Change in volume per atom target across antimony-doped crystals

Search across 11 antimony-doped crystals. Target change in volume per atom: 3.963 % ± 0.100 %. Each candidate is run with PBEsol in Quantum ESPRESSO. For each candidate, distance to the site's neighbours is already known from earlier calculations:

| candidate | crystal structure | defect | mean distance to neighbours (Å) |
|---|---|---|---|
| Cs2GeCS | P-6m2 | Sb-doped, cell of 35 atoms | 2.46 |
| Nb3Ge | Pm-3n | Sb-doped, cell of 32 atoms | 2.92 |
| CrO2 | P4_2/mnm | Sb-doped, cell of 24 atoms | 1.98 |
| NiPt5SiGe3 | Amm2 | Sb-doped, cell of 30 atoms | 2.64 |
| CdCu2SnSe4 | I-42m | Sb-doped, cell of 32 atoms | 2.67 |
| MgCd3O4 | Amm2 | Sb-doped, cell of 32 atoms | 2.12 |
| LaRu2Si2 | I4/mmm | Sb-doped, cell of 25 atoms | 2.56 |
| Si3Ge | R3m | Sb-doped, cell of 28 atoms | 2.57 |
| Zn2Hg2SeS3 | P3m1 | Sb-doped, cell of 32 atoms | 2.57 |
| SrAl2InAs | P3m1 | Sb-doped, cell of 30 atoms | 2.83 |
| Mg2TiGeO6 | R3 | Sb-doped, cell of 40 atoms | 2.25 |

The choice follows a trend seen before in antimony-doped crystals. A larger distance to the site's neighbours there mostly means a smaller change in volume per atom.

1. Starting with Sb-doped NiPt5SiGe3, the change in volume per atom comes out as 1.651 %.
2. The result is below target, so Sb-doped CrO2, with a smaller distance to the site's neighbours of 1.98 Å, is next. It gives 3.900 %.

That matches the target of 3.963 %, so this crystal is the answer. Search closed after two runs.